Target in-plane stress for La2ScAlO6 (R-3): a search over biaxial strain in the (0001) plane

The aim is to find the biaxial strain in the (0001) plane at which La2ScAlO6 (R-3) has an in-plane stress of -3.87 GPa, to within 0.50 GPa. I use SevenNet-0 in SevenNet. Runs are available at -1.6, -0.8, +0.8 and +1.6 % and at no other settings.

Starting at -1.6 %, I get -5.32 GPa. My current result is too low, and more stretching needs more tensile stress. I therefore chose +0.8 % and obtained 2.65 GPa. Drawing a straight line through the last two results puts the target near -1.16 %. At -0.8 %, the nearest setting, I obtain -2.66 GPa. I found no setting that works. The target of -3.87 GPa lies between the results for -1.6 % and -0.8 %, which are neighbours in the list, yet both miss the tolerance. Closest: -0.8 %, with -2.66 GPa. Linear interpolation puts the target near -1.16 %.